The question is at which biaxial strain in the (11-20) plane the maximum zone-centre phonon frequency without LO shift of ZrBeSi (P6_3/mmc) reaches 726 cm⁻¹. A tolerance of 2 cm⁻¹ is allowed. Calculations with PBEsol in Quantum ESPRESSO answer it. We can run the calculation at -3, -2, -1 and 0 %, and at no other setting.

At -1 %, the first run yields 701 cm⁻¹. This is too low. One run does not show which way to go. A second run at 0 % gives 680 cm⁻¹. A linear estimate puts the target at about -2.2 %. The closest setting we can use is -2 %. This yields 716 cm⁻¹. Draw a straight line through the last two points. It meets the target near -2.6 %. At -3 %, the closest setting, we get 726 cm⁻¹. The result is close enough to 726 cm⁻¹. No further run is needed.